Question: at which pressure does the density of Al2CoCu (P4/mmm) reach 6.350 g/cm³, within 0.020 g/cm³? Calculations with PBEsol in VASP 6.6.1 answer it. Settings are limited to 0, 2.5, 5, 7.5 and 10 GPa.

Starting at 0 GPa gives 6.076 g/cm³. Pressure raises the density. With the current value too low, the next setting is 2.5 GPa, which yields 6.170 g/cm³. A straight line through the two latest runs hits the target at about 7.3 GPa. At 7.5 GPa, the nearest available setting, the result is 6.345 g/cm³. The target, 6.350 g/cm³, is reached within tolerance, so the search ends here after three runs.